We searched for the share of Te replaced by Se at which the formation energy of TiWTe4 (single layer) equals −0.595 eV/atom to within 0.020 eV/atom. All runs used PBEsol as implemented in Quantum ESPRESSO. No setting other than 0, 25, 50, 75 and 100 % is accessible to the calculations.

The starting point was 25 %, which gave −0.372 eV/atom. Since one run alone gives no direction and the value was too high, a second run followed at 50 %. It yielded −0.494 eV/atom. Drawing a straight line through the last two results gives about 71 % for the target. The closest setting available, 75 %, gave −0.606 eV/atom. This lies within the tolerance of the target value. No further runs are needed.